From 13 crystals of space group P-3m1, find one with a longitudinal speed of sound of 5.9 km/s, to within 0.1 km/s. Candidates are calculated singly with PBEsol in VASP. Earlier calculations give the following values of volume per atom for the candidates.

| candidate | volume per atom (Å³) |
|---|---|
| SrAl2H2 | 16.010 |
| Ca2MgSe3 | 23.575 |
| Pd3Si2 | 14.793 |
| LuScGa2O6 | 11.347 |
| Sc2O3 | 10.866 |
| ZrHf2C3 | 12.384 |
| BaLi2S2 | 21.959 |
| CdPb2Se3 | 26.285 |
| AuRhSn2 | 20.301 |
| Mg3Sb2 | 25.817 |
| Sc3C2Br | 15.356 |
| Ge2PbTe3 | 28.278 |
| LuScAl2O6 | 10.713 |

Guide for the choice: in earlier results for crystals of space group P-3m1, the longitudinal speed of sound is mostly lower where the volume per atom is larger.

Starting with Sc3C2Br, the result is 6.9 km/s. Too high. Next is AuRhSn2, chosen for its larger volume per atom of 20.301 Å³, and it gives 4.0 km/s. The straight line through the last two points meets the target at a volume per atom near 17.061 Å³. The candidate closest to this is SrAl2H2 (16.010 Å³): 5.7 km/s. Answer: none of the remaining candidates. To reach the target of 5.9 km/s, the wanted crystal would need a volume per atom from 15.356 Å³ to 16.010 Å³, judging by the results so far and the rule used in the search. No untried candidate lies in that range. The nearest result came from SrAl2H2, at 5.7 km/s.